To find out which biaxial strain in the (100) plane gives TiBe12 (I4/mmm) a mean nearest-neighbour distance of 2.1662 Å, within 0.0010 Å, we carry out a series of MACE-MPA-0 calculations in MACE. Calculations are available only at the following settings: 0, +0.75, +1.5 and +2.25 %.

The first run, at 0 %, gives 2.1561 Å. With the result too low, we can rely on a simple physical fact: stretching a crystal usually moves its atoms apart. The setting that this suggests next is +1.5 %, and it gives 2.1767 Å. A linear estimate from the last two points puts the target near +0.74 %, so we run at +0.75 %, the closest setting, and obtain 2.1665 Å. The result lies within the tolerance of the target value, so no further runs are needed.